This search looks for the strain along [001] under uniaxial stress that gives YAlO3 (Pnma) a transverse strain of 0.6 %, allowing 0.1 %. All runs are done in VASP 6.6.1 with PBEsol. The settings at which a run can be performed are -2, -1, +1 and +2 %, and no intermediate values are available.

Run 1 is made at +1 %. Result: -0.3 %. With the result too low, the search turns to the side indicated by physics: a crystal that is stretched in one direction usually shrinks across it. Accordingly, -1 % is run next and returns 0.3 %. By a linear estimate through the last two points, the target lies at about -2.0 %. The next run uses -2 % and yields 0.6 %. This is within the tolerance of the target, and the search stops after three runs.